This section determines, by PET-MAD-S 1.6 calculations in UPET, the biaxial strain in the (001) plane that brings the volume per atom of Si3GeO8 (Immm) to 8.020 Å³ with a tolerance of 0.020 Å³. Calculations can be run only at the following settings: -1.5, -0.75, 0, +0.75 and +1.5 %.

Run one is made at 0 % and gives 8.167 Å³. It is known that stretching a crystal usually gives it more volume. With the present value too high, the search therefore moves to -0.75 %, which returns 8.064 Å³. Still short of the target, though heading the right way, so the next run goes on to -1.5 %. The result is 7.960 Å³. The search ends without a match. Settings -1.5 % and -0.75 % are neighbours, and their results bracket the target of 8.020 Å³, yet both fall outside the tolerance. Of the two, -0.75 % comes closest, with 8.064 Å³, and linear interpolation puts the target at roughly -1.07 %.